Finding the pressure that gives W (bcc) the wanted lattice parameter a

Using r2SCAN+SOC in VASP, we look for the pressure at which the lattice parameter a of W (bcc) equals 3.1542 Å to within 0.0010 Å. Keep in mind that calculations are available only at 0, 2, 4 and 8 GPa, so the answer has to be one of these settings.

A first run at 0 GPa gives 3.1568 Å. So far the result is too high. Recall that pressure usually shortens the lattice parameters. Following that, we try 4 GPa next and obtain 3.1441 Å. The results at 0 GPa and 4 GPa lie on either side of the target. A run at 2 GPa, between the two, gives 3.1504 Å. Neither 0 GPa nor 2 GPa gives a result within the tolerance, although the target of 3.1542 Å lies between them and they are adjacent settings. The closest result is the one for 0 GPa, namely 3.1568 Å. A straight-line estimate between the two places the target at about 0.8 GPa.

Below, the runs described above are listed in the order in which they were carried out.

| pressure (GPa) | a (Å) |
|---|---|
| 0 | 3.1568 |
| 4 | 3.1441 |
| 2 | 3.1504 |